My goal was a density of 4.76 g/cm³ for In5AsP4 (I-4), within 0.02 g/cm³, by adjusting the pressure. I did the calculations in VASP at the PBE level. Of all the settings, only 0, 2, 4 and 6 GPa are open to me for runs.

I started at 2 GPa and got 4.90 g/cm³. The last result was too high, and since pressure raises the density, 0 GPa was the sensible next setting. That run gave 4.75 g/cm³. Close enough to the target, so I stopped here. From an interpolation between the runs, I'd put the point of exactly 4.76 g/cm³ at roughly 0.13 GPa.